# Setting pressure so that ZnSnO2 (P4mm) has the wanted density

Question: at which pressure does the density of ZnSnO2 (P4mm) reach 6.022 g/cm³, within 0.040 g/cm³? Answered with rVV10 calculations in the unnamed code. The available settings are 0, 1.5, 3, 4.5 and 6 GPa, and no runs can be made at other values.

First run at 3 GPa: 5.701 g/cm³.

So far the result is too low. Because pressure raises the density, the search moves to 6 GPa. The result there is 6.049 g/cm³.

That is near enough to 6.022 g/cm³, so the search ends after two runs.

An interpolation between runs gives about 5.77 GPa for exactly 6.022 g/cm³.